## Finding a target density of states near the Fermi level among crystals of two elements

Which of 10 crystals of two elements has a density of states near the Fermi level of 0.654 states/eV per atom, within 0.030 states/eV per atom? The density of states near the Fermi level is calculated with PBE in PySCF 2.15.1, one candidate at a time. Prior to these calculations, r2SCAN was used to relax the structures.

Listed below: the known mean atomic mass of all candidates.

| candidate | structure | mean atomic mass (u) |
|---|---|---|
| PdSb | zinc blende | 114.1 |
| HfRh3 | Cu3Au type | 121.8 |
| HfC | P6_3/mmc | 95.3 |
| SiC | Pmm2 | 20.0 |
| HfAl3 | Cu3Au type | 64.9 |
| AgMo | Cmmm | 101.9 |
| BP | rock salt | 20.9 |
| SiSn | rock salt | 73.4 |
| CuRh | Cmmm | 83.2 |
| SiGe2 | I4/mmm | 57.8 |

Among crystals of two elements, earlier results show that a higher mean atomic mass mostly goes with a higher density of states near the Fermi level, and the choice follows this. The first candidate is HfC, and its density of states near the Fermi level comes out as 0.081 states/eV per atom. Too low. Turning to a higher mean atomic mass, the next candidate is HfRh3 (121.8 u), which gives 0.880 states/eV per atom. Drawing a straight line through the last two points suggests a mean atomic mass of roughly 114.3 u, so PdSb (114.1 u) is next. It gives 0.737 states/eV per atom. Linear estimate: a mean atomic mass near 109.6 u. The closest remaining candidate is AgMo at 101.9 u, which yields 0.657 states/eV per atom. The search ends here, after four runs: this crystal meets the target, 0.654 states/eV per atom.